### Which of the crystals of space group P-3m1 that contain nitrogen has the density we want

We're looking through 13 crystals of space group P-3m1 that contain nitrogen for a density of 7.17 g/cm³, with a tolerance of 0.30 g/cm³. The density of each candidate is calculated with PET-OMAD-S in UPET as we go.

Here is the mean atomic mass of each candidate, which is already known:

| candidate | mean atomic mass (u) |
|---|---|
| MgHg2N2 | 91 |
| YSc3Al2N6 | 30 |
| ScIn2N3 | 53 |
| Li2ZrN2 | 27 |
| ScAlN2 | 25 |
| WMoN2 | 77 |
| HfMoCN | 75 |
| YScInN3 | 48 |
| Ti3Mo3C2N4 | 43 |
| HfW2Mo3N6 | 77 |
| ZrMoN2 | 54 |
| Ti3CN2 | 31 |
| ZrNbN2 | 53 |

Here is what guides the choice: among crystals of space group P-3m1 that contain nitrogen, a higher mean atomic mass mostly goes with a higher density, going by earlier results. Our first calculation is for HfW2Mo3N6, which comes to 12.54 g/cm³. The value is too high. A crystal with a lower mean atomic mass is taken next, Ti3Mo3C2N4 (43 u), and gives 7.13 g/cm³. So the search is over, since this crystal is the one being looked for.